The task is to find which of 12 crystals of space group C2/m comes to a density of 4.854 g/cm³, allowing 0.100 g/cm³. The candidates are calculated with HSE06+D3 in VASP, one at a time.

The following table gives the mean atomic mass of all candidates, which is known beforehand.

| candidate | mean atomic mass (u) |
|---|---|
| C11F7 | 15 |
| AlSbI6 | 114 |
| Ga2Te5 | 111 |
| HfTiS4 | 59 |
| SbSe2 | 93 |
| AlSbBr6 | 79 |
| AlSbCl6 | 45 |
| InSbS | 90 |
| Sb2Te2Se | 116 |
| CuAgC4N6 | 25 |
| InBr3 | 89 |
| RuC3Br2O3 | 38 |

Previous results for crystals of space group C2/m indicate that the density is mostly higher where the mean atomic mass is higher. This relation guided the search.

For the first candidate, AlSbCl6, the calculated density is 2.328 g/cm³.

Since the result is below the target, a crystal with a higher mean atomic mass is chosen next. This is Ga2Te5, whose mean atomic mass is 111 u, and it gives 5.672 g/cm³.

A linear estimate points to a mean atomic mass of about 95 u. Among the remaining crystals, SbSe2 is closest (93 u). For it, 5.625 g/cm³ is found.

The value is too high. The next choice is therefore AlSbBr6, which has a lower mean atomic mass of 79 u, and its result is 3.505 g/cm³.

The last two results give a straight line. The target lies at a mean atomic mass of about 88 u. Of the candidates left, InBr3 is closest (89 u). It gives 4.498 g/cm³.

A straight line through the two latest results points to a mean atomic mass near 93 u. The remaining candidate closest to this is InSbS (90 u). The calculation yields 4.866 g/cm³.

Since this lies within the tolerance, this crystal is the one being searched for.